We search 14 crystals of space group Imm2 that contain tellurium for a formation energy of -0.1619 eV/atom, within 0.0300 eV/atom, calculating one candidate at a time with MACE-MPA-0+D3(BJ) in MACE. We begin from the mean nearest-neighbour distances obtained in earlier calculations, shown for each candidate in the table that follows.

| candidate | mean nearest-neighbour distance (Å) |
|---|---|
| Be4CdTe4S | 2.35 |
| Cd4HgTe5 | 2.83 |
| Mo2TeSe3 | 2.57 |
| BeHg4Te5 | 2.67 |
| Mg4CdTe4S | 2.66 |
| CdHg4Te5 | 2.84 |
| W2TeS3 | 2.46 |
| ZnHg4Te5 | 2.76 |
| Mo2TeS3 | 2.46 |
| Zn4CdTe4S | 2.54 |
| Zn4CdTeSe4 | 2.50 |
| WMoTeS3 | 2.46 |
| MgHg4Te5 | 2.81 |
| Cd4Hg4TeSe4S3 | 2.61 |

Earlier results for crystals of space group Imm2 that contain tellurium show that those with a larger mean nearest-neighbour distance mostly have a higher formation energy, and we use this to guide the choice of the next candidate.

The first candidate is Cd4Hg4TeSe4S3, whose formation energy comes out at -0.3677 eV/atom. Since the result is below the target, we turn to a crystal with a larger mean nearest-neighbour distance, namely ZnHg4Te5 (2.76 Å). It gives -0.1472 eV/atom. The search is thus finished after two runs, since this crystal is the one we set out to find.